Which biaxial strain in the (0001) plane brings the mean nearest-neighbour distance of BeCdSeS (P3m1) to 2.3054 Å within 0.0006 Å? MACE-MPA-0 runs in MACE decide it. Only -2.25, -1.5, -0.75 and 0 % are available as settings.

Start at -0.75 %, giving 2.3013 Å. The value is too low. Since stretching a crystal usually moves its atoms apart, the next setting is 0 %, which gives 2.3053 Å. That meets the target of 2.3054 Å within tolerance after two runs. Search complete.